At which uniaxial strain along z does the shortest interatomic distance of CdS (zinc blende) come to 2.554 Å, within 0.001 Å? Calculations with r2SCAN in the unnamed code answer this. The accessible settings are limited to 0, +0.5, +1, +2.5 and +3 %.

At 0 %, the first result is 2.545 Å. Status: too low. Because stretching a crystal usually moves its atoms apart, the search moves to +0.5 %, which yields 2.549 Å. By a linear estimate, the target lies at about +1.12 %. Running at the nearest available setting, +1 %, gives 2.554 Å. This satisfies the tolerance, so no further runs are needed. Total: three runs.

All runs described above are listed below in the order in which they were made.

| strain (%) | shortest distance (Å) |
|---|---|
| 0 | 2.545 |
| 0.5 | 2.549 |
| 1 | 2.554 |